# Matching a desired effective electron mass within crystals that contain gallium

The question is which of 12 crystals that contain gallium has an effective electron mass of 0.113 mₑ, within 0.010 mₑ. Candidates were calculated one after another with PBE+D3(BJ) using VASP.

The candidates are listed below together with their minimum direct gap, as determined in earlier calculations.

```
candidate    structure  minimum direct gap (eV)
Ga4In4Se5S3       P3m1                    0.605
Ga4Se3S            R3m                    0.922
Ga2PBr             R3m                    1.456
Ga6In2Se5S3       P3m1                    0.768
Ga3InSe2S2          Pm                    0.978
Ga2In2Se3S          Cm                    0.566
GaSbI3Cl3           P3                    1.813
GaInP2           P-4m2                    0.954
GaIn3Se4        P2_1/m                    0.389
Ga6Te2Se3S          Cm                    0.643
Al2Ga3B3N8        Pmm2                    1.879
Ga5InSe4S2          Cm                    0.881
```

Earlier results for crystals that contain gallium show that those with a larger minimum direct gap mostly have a larger effective electron mass. This relation was used to guide the choice of candidates. The calculation for Ga4Se3S, taken first, gave 0.136 mₑ. The target having been exceeded, Ga5InSe4S2 was chosen for its smaller minimum direct gap of 0.881 eV. Its calculation gave 0.127 mₑ. This result is too high, so a candidate with a smaller minimum direct gap was taken next: Ga6In2Se5S3, with a minimum direct gap of 0.768 eV. It gave 0.132 mₑ. For Ga6In2Se5S3, the value departed from the target, showing that the minimum direct gap is not all that matters. The search went on. As the value exceeded the target, Ga6Te2Se3S, whose minimum direct gap is smaller at 0.643 eV, was calculated next and gave 0.138 mₑ. The result for Ga6Te2Se3S moved away from the target, contrary to the rule of thumb, so the minimum direct gap does not alone determine the outcome. The search was continued. As the value exceeded the target, Ga2In2Se3S, whose minimum direct gap is smaller at 0.566 eV, was calculated next and gave 0.113 mₑ. This crystal is thus the one that was looked for, and no further candidates were calculated.